Films with (11-20) faces: selection by electron affinity

Question: which of 9 films with (11-20) faces has an electron affinity of 4.002 eV, within 0.060 eV? The electron affinity is calculated with PBE in VASP, one candidate at a time. Table: band gap for each candidate, from earlier calculations.

```json
[
  {"candidate": "Pb3TeSeS(11-20)", "crystal structure": "P3m1", "film": "8.9 Å", "band gap (eV)": 1.22},
  {"candidate": "Mg4TeSe3(11-20)", "crystal structure": "R3m", "film": "8.7 Å", "band gap (eV)": 2.32},
  {"candidate": "NaBiTeSe(11-20)", "crystal structure": "R3m", "film": "6.5 Å", "band gap (eV)": 0.59},
  {"candidate": "In5As3P2(11-20)", "crystal structure": "R3m", "film": "4.3 Å", "band gap (eV)": 1.65},
  {"candidate": "Al2InAs3(11-20)", "crystal structure": "P3m1", "film": "6.2 Å", "band gap (eV)": 0.46},
  {"candidate": "RbScO2(11-20)", "crystal structure": "P6_3/mmc", "film": "6.6 Å", "band gap (eV)": 2.30},
  {"candidate": "NaYbS2(11-20)", "crystal structure": "R-3m", "film": "3.9 Å", "band gap (eV)": 3.05},
  {"candidate": "RbLuSe2(11-20)", "crystal structure": "R-3m", "film": "6.2 Å", "band gap (eV)": 1.50},
  {"candidate": "Al5B5P2N8(11-20)", "crystal structure": "–", "film": "7 Å, P at the surface", "band gap (eV)": 1.69}
]
```

Guide: among films with (11-20) faces, earlier results link a larger band gap with a smaller electron affinity in most cases. Pb3TeSeS(11-20) is calculated first and gives 3.550 eV. Since the value is too low, the next candidate has a smaller band gap: NaBiTeSe(11-20), with 0.59 eV. Result: 3.978 eV. With this result the target 4.002 eV is met, and this crystal is the answer.